Finding the strain along [001] under uniaxial stress that gives MgScNO (P4/mmm) a chosen transverse strain

At what strain along [001] under uniaxial stress does the transverse strain of MgScNO (P4/mmm) come to -0.28 %, within 0.05 %? To answer this, we carried out PBEsol calculations with VASP. Runs could be performed only at -2.4, -1.2, +1.2 and +2.4 %.

The search begins at +2.4 %, with a result of -0.51 %. At this point the value is too low. It is known that a crystal that is stretched in one direction usually shrinks across it. Following this, we chose +1.2 %, which gives -0.26 %. That result lies within the tolerance, so the search stops after two runs.